**The biaxial strain in the (010) plane that gives TiSe5 (Cmcm) a chosen volume per atom**

At which biaxial strain in the (010) plane does the volume per atom of TiSe5 (Cmcm) reach 24.63 Å³? A deviation of 0.08 Å³ is allowed. The runs use PET-MAD-S 1.6+D3(BJ) in UPET 0.3.1. The settings at which a calculation may be performed are restricted to -1.2, 0, +1.2 and +2.4 %.

A first calculation at 0 % gives 24.19 Å³. So far the result was too low. It is known that stretching a crystal usually gives it more volume. That pointed to +1.2 % as the next setting. The run gave 24.68 Å³. The value is close enough to the target. No further runs are needed.